# Screening sheets that contain selenium for a target minimum direct gap

Question: which of 17 sheets that contain selenium reaches a minimum direct gap of 0.485 eV, to within 0.050 eV? Candidates are run one after another with PBE+D3(BJ) in GPAW 26.7.0.

Earlier calculations give the mean nearest-neighbour distance of each candidate, listed below.

```
candidate                        form  mean nearest-neighbour distance (Å)
ZrSnSe3S                 single layer                                2.630
ZrSeS           turned 180°, S over S                                2.598
ZrHf2Se6                     3 layers                                2.673
GeAsSe                   single layer                                2.411
PtSeS          turned 180°, Se over S                                2.444
PtSe2            parallel, Se over Se                                2.517
GaIn5Se5S                    2 layers                                2.580
BiSbSe3       turned 180°, Se over Bi                                2.858
MoSeS          turned 180°, S over Mo                                2.446
Ga4SeS3                      3 layers                                2.376
Hf3TeSe5                     2 layers                                2.684
Mo5Te3Se7                single layer                                2.565
Ga2SeS      parallel, S over a hollow                                2.419
Zr2TiSe3S3                   2 layers                                2.510
Sn4TeSe4S3                   2 layers                                2.671
Ga3TeSe2                     2 layers                                2.496
Hf2Se3S                      3 layers                                2.605
```

For sheets that contain selenium, earlier results point to a rule: a larger mean nearest-neighbour distance usually means a smaller minimum direct gap. That guides the choice of candidates. A first calculation for Sn4TeSe4S3 gives a minimum direct gap of 0.645 eV. The result is above the target, so the next candidate should have a larger mean nearest-neighbour distance. Hf3TeSe5, with 2.684 Å, comes out at 1.114 eV. With Hf3TeSe5, the result moved away from the target instead of toward it. The mean nearest-neighbour distance isn't all that counts, so we go on with the search. Since that is too high, we pick BiSbSe3, whose mean nearest-neighbour distance is larger at 2.858 Å. Its result is 0.474 eV. So this is the crystal we were looking for.